**A survey of crystals of space group C2/m in search of a wanted volume per atom**

Which of 16 crystals of space group C2/m has a volume per atom of 31.1 Å³, within 0.8 Å³? We answer this by calculating candidates one by one with PBEsol in the unnamed code.

The candidates and their known mean atomic mass are these:

| candidate | mean atomic mass (u) |
|---|---|
| GeAs | 73.8 |
| Ti3O5 | 27.9 |
| MoS2 | 53.4 |
| Cu | 63.5 |
| Sr | 87.6 |
| Te | 127.6 |
| Ag | 107.9 |
| Ba2LaNbO6 | 60.2 |
| VO2 | 27.6 |
| Pb | 207.2 |
| SbS2NF6 | 31.4 |
| Zn | 65.4 |
| InSe | 96.9 |
| NbAs2 | 80.9 |
| Mg9Bi2Sb4 | 74.9 |
| BaBiO3 | 78.9 |

The choice is guided by a trend seen in earlier results for crystals of space group C2/m: a higher mean atomic mass mostly comes with a larger volume per atom.

1. For Zn, the first candidate, the result is 14.1 Å³.
2. Being below the target, this points to a higher mean atomic mass, so we try Ag at 107.9 u. It yields 17.1 Å³.
3. This is too low, so we turn to a crystal with a higher mean atomic mass: Te, with 127.6 u. It gives 31.3 Å³.

Te meets the target with 31.3 Å³, after three runs in total.